Finding the share of In replaced by Sc that gives GaIn3N4 (Cm) a chosen density

My aim was to find the share of In replaced by Sc for which the density of GaIn3N4 (Cm) comes to 4.50 g/cm³ with an accuracy of 0.10 g/cm³. I did this with PBE in VASP. I could only run the calculations at 0, 33.3, 66.7, 83.3 and 100 %.

I started at 0 % and got 6.53 g/cm³. I began with the extreme setting, but the value it gave was too high. All remaining settings lay on one side of it. With 33.3 % I obtained 5.69 g/cm³.

Using the last two runs for a linear estimate, I expected the target at roughly 80 %. At 83.3 %, the closest setting I had, the result was 4.54 g/cm³. The result is within the tolerance, which ended the search after three runs.